Here we look for a crystal with an elastic constant C11 of 60.14 GPa, within 10.00 GPa, among 12 crystals that contain aluminium. One candidate at a time is calculated with PBEsol using VASP.

Here is the formation energy of every candidate, taken from earlier calculations:

```
candidate	structure	formation energy (eV/atom)
AlB2N3	P3m1	-1.09
AlMo3	P4/mmm	0.02
AlInSi	half-Heusler	0.27
AlGa3P4	P-43m	-0.45
AlHgAsSe	R3m	-0.34
Al4CoRh2Ru	P4mm	-0.87
Al4Bi2SbAs	P-42m	-0.05
Al2CS	P-4m2	-0.53
LaAl2	cubic Laves	-0.51
SrZrAl2O6	P4/mmm	-3.07
Al3Mo	I4/mmm	-0.25
Al3Cu	P4/mmm	-0.10
```

For crystals that contain aluminium, earlier results show a common pattern: when the formation energy is higher, the elastic constant C11 is mostly lower. Let's use that to pick candidates.

To start, we calculate Al4Bi2SbAs and obtain 76.68 GPa. The value lies above the target. A crystal with a higher formation energy is therefore next: AlMo3, whose formation energy is 0.02 eV/atom. It gives 299.89 GPa. Contrary to expectation, AlMo3 moved the result away from the target. The formation energy alone does not decide the outcome, and the search goes on. Because the result is too high, we choose AlInSi, whose formation energy of 0.27 eV/atom is higher. Its result is 58.35 GPa. This is the crystal we were looking for, so the search is finished.